Aim: the share of Cd replaced by Hg that brings the mean nearest-neighbour distance of CdS (wurtzite) to 2.537 Å, within 0.001 Å. Method: Stillinger-Weber in LAMMPS. My calculations are restricted to the settings 0, 33.3, 66.7, 83.3 and 100 %, so I cannot evaluate any value in between.

I start at 66.7 %. The result is 2.530 Å.

The result falls short of the target. To see which way to move, I make a second run at 0 %, which gives 2.527 Å.

Since the last step moved away from the target, I turn to 100 %. The result is 2.537 Å.

This is close enough to 2.537 Å, so no further run is needed.

I list the complete sequence of runs below, in the order in which I performed them.

```
share replaced (%)  mean nearest-neighbour distance (Å)
66.7                                              2.530
0                                                 2.527
100                                               2.537
```